Screening crystals that contain palladium by maximum zone-centre phonon frequency without LO shift

The goal here is to find, among 16 crystals that contain palladium, a crystal with a maximum zone-centre phonon frequency without LO shift of 223 cm⁻¹, within 9 cm⁻¹. Each candidate is calculated separately with PET-OMAD-S in UPET 0.3.1. Before the search begins, the mean atomic mass is known for every candidate. The table lists these values.

| candidate | mean atomic mass (u) |
|---|---|
| PdPtGe (Pm) | 125 |
| BaZnPdAs2 (C2/m) | 92 |
| PdMoGe (P4/nmm) | 92 |
| PdPtTe2 (P-3m1) | 139 |
| HfPdWSi (Pmmm) | 124 |
| LiCuPd2 (Heusler) | 71 |
| CaPdTe (I4_1md) | 91 |
| In7Au4Pd (P-43m) | 142 |
| HfPdPb (half-Heusler) | 164 |
| AuPdSn8 (C222) | 125 |
| HfPd (Cmcm) | 142 |
| SrPd (Cmcm) | 97 |
| InAuPd2 (P-3m1) | 131 |
| AuPd2 (CdI2 type) | 137 |
| CaPd2Si2 (I4/mmm) | 62 |
| Y4GaPd4Bi (P4/m) | 106 |

In earlier results for crystals that contain palladium, the mean atomic mass and the maximum zone-centre phonon frequency without LO shift mostly move in opposite directions, so a higher mean atomic mass points to a lower maximum zone-centre phonon frequency without LO shift. This guides the choice. The search starts with PdPtTe2, which gives 176 cm⁻¹. That is too low. Moving to a lower mean atomic mass, we take HfPdWSi, whose mean atomic mass is 124 u. Its result is 299 cm⁻¹. Drawing a straight line through the previous two points, the target should be near a mean atomic mass of 133 u. The nearest remaining candidate is InAuPd2, at 131 u, which gives 218 cm⁻¹. The search ends here, as this crystal matches what we were looking for.